The task is to find, among 12 crystals that contain oxygen, one with an extinction coefficient at 193 nm of 0.89 ± 0.07. The candidates are calculated one after another with mBJ in VASP 6.6.1. All calculations used structures previously relaxed with HSE06.

For each candidate, the table lists the minimum direct gap obtained in earlier calculations.

| candidate | structure | minimum direct gap (eV) |
|---|---|---|
| LaAlO3 | cubic perovskite | 4.2 |
| LaYO3 | cubic perovskite | 1.9 |
| SrSnO3 | I4/mcm | 3.5 |
| GeSnO3 | cubic perovskite | 3.2 |
| ZrGeO3 | cubic perovskite | 2.6 |
| TiGeO3 | cubic perovskite | 2.7 |
| Mg5CdO6 | P-6m2 | 3.4 |
| LaInO3 | cubic perovskite | 1.8 |
| GeCO4 | I-4 | 8.0 |
| Rb2KNb3O9 | P3m1 | 3.6 |
| Mg5ZnO6 | P-6m2 | 4.6 |
| HfGeO3 | cubic perovskite | 2.6 |

For crystals that contain oxygen, earlier results suggest that a larger minimum direct gap usually comes with a lower extinction coefficient at 193 nm, so the choice follows that trend.

1. For Mg5ZnO6, chosen first, the result is 0.15.
2. The value is too low. Moving to a smaller minimum direct gap, we calculate GeSnO3, whose minimum direct gap is 3.2 eV, and obtain 1.95.
3. A linear estimate places the target near a minimum direct gap of 4.0 eV. The next candidate is LaAlO3 (4.2 eV), the closest of those remaining, with a result of 0.38.
4. A straight line through the last two results puts the target at a minimum direct gap of about 3.9 eV. Of the remaining candidates, Rb2KNb3O9 comes nearest (3.6 eV) and gives 0.88.

This matches the target of 0.89 within the tolerance. The crystal sought has been found.